This section searches 16 crystals of space group R-3c for one with a volume per atom of 11.7 Å³ within 0.6 Å³. Each candidate's volume per atom is calculated in turn with PBE, using VASP 6.6.1. The mean atomic mass is already known for every candidate and is listed below.

| candidate | mean atomic mass (u) |
|---|---|
| RuH3 | 26.02 |
| Al2S3 | 30.03 |
| Ba3DyFeS6 | 74.79 |
| CrAl5 | 31.15 |
| NaNO3 | 17.00 |
| CuIrO3 | 60.75 |
| LaAlO3 | 42.78 |
| ScBO3 | 20.75 |
| Zr3O | 72.42 |
| TmAlFe6Au3 | 101.99 |
| GdGaO3 | 54.99 |
| Ba3DyCrS6 | 74.44 |
| CaMn3Si7 | 36.50 |
| MnAl2Pb3 | 121.75 |
| WO3 | 57.96 |
| SmCo3P7 | 49.45 |

The choice is guided by earlier results for crystals of space group R-3c, in which a higher mean atomic mass usually accompanies a larger volume per atom. The first candidate is Ba3DyCrS6, whose volume per atom comes out at 25.6 Å³. Since the result is above the target, ScBO3 is chosen next for its lower mean atomic mass of 20.75 u. Its result is 10.3 Å³. Linear estimate from the last two results: mean atomic mass about 25.66 u. Closest remaining candidate: RuH3, at 26.02 u. Result: 6.5 Å³. With RuH3 the value drifted away from the target instead of approaching it. This indicates that the mean atomic mass is not the whole story, and the search continues. With the value below the target, a candidate with a higher mean atomic mass is needed, and SmCo3P7 (49.45 u) gives 15.4 Å³. Drawing a straight line through the two latest results gives a mean atomic mass of about 39.71 u. LaAlO3, with 42.78 u, is the nearest of those remaining and gives 11.1 Å³. This meets the target of 11.7 Å³ to within tolerance, and the search among the crystals ends.